Task: among 8 crystals of space group R3m, find one with a Young's modulus of 113.5 GPa, within 3.0 GPa. Each candidate is calculated in turn with MACE-MPA-0+D3(BJ) in MACE. Earlier calculations give the mean nearest-neighbour distance of each candidate. The table lists them.

| candidate | mean nearest-neighbour distance (Å) |
|---|---|
| WS2 | 2.409 |
| Ga4InAs2P3 | 2.413 |
| Ga2In2Te3S | 2.634 |
| ZnCdSeS | 2.414 |
| NbCu3Te3Se | 2.502 |
| SrTiO3 | 2.067 |
| NbAg3Te3Se | 2.618 |
| NbAu3Te3Se | 2.595 |

We choose by mean nearest-neighbour distance. For crystals of space group R3m, a larger mean nearest-neighbour distance has mostly gone with a lower Young's modulus. NbAu3Te3Se is calculated first. Its Young's modulus is 38.3 GPa. This is too low, so we need a smaller mean nearest-neighbour distance. WS2 has 2.409 Å. Its result is 92.2 GPa. The result is below the target. We pick a crystal with a smaller mean nearest-neighbour distance. This is SrTiO3, at 2.067 Å. It gives 193.0 GPa. Answer: none. After three runs, the wanted mean nearest-neighbour distance should fall between 2.067 Å and 2.409 Å. None of the remaining candidates has a mean nearest-neighbour distance in that interval. The nearest result was WS2's, at 92.2 GPa.